**The orbital moment of the most magnetic element across crystals that contain iron: finding a match to a target**

Which of 11 crystals that contain iron has an orbital moment of the most magnetic element of 0.0443 μB, to within 0.0009 μB? We calculate the orbital moment of the most magnetic element with PBEsol in VASP 6.6.1, one candidate at a time. The following table collects the maximum atomic spin moment of the candidates, as found in earlier calculations.

```
candidate,max. spin moment of an atom (μB)
Ti2MnAl2FePt2 (P-4m2),1.22
FeCo4Ni3 (P-6m2),2.48
Mn3FeIr12 (Im-3m),2.48
ZnFe2Co4Si (P4/nmm),2.70
GaFe3 (P6_3/mmc),2.14
FeCoPdPt (Pmmm),2.98
FeNiAs (P-62m),1.53
TaNbFe6 (P4/mmm),1.03
GaFe3Co4 (P4/mmm),2.75
Al3Fe2Ni3 (Amm2),2.46
Fe3Sn (P6_3/mmc),2.21
```

The choice is guided by what earlier results show for crystals that contain iron, namely that a larger maximum atomic spin moment mostly comes with a higher orbital moment of the most magnetic element.

The search begins with ZnFe2Co4Si, which gives 0.0521 μB.

That is too high, so next we take a crystal with a smaller maximum atomic spin moment: FeCo4Ni3, whose maximum atomic spin moment is 2.48 μB. It gives 0.0472 μB.

The linear estimate from the last two results places the target near a maximum atomic spin moment of 2.35 μB. The closest remaining candidate is Al3Fe2Ni3, at 2.46 μB, which yields 0.0440 μB.

The search is therefore over: this crystal meets the requirement.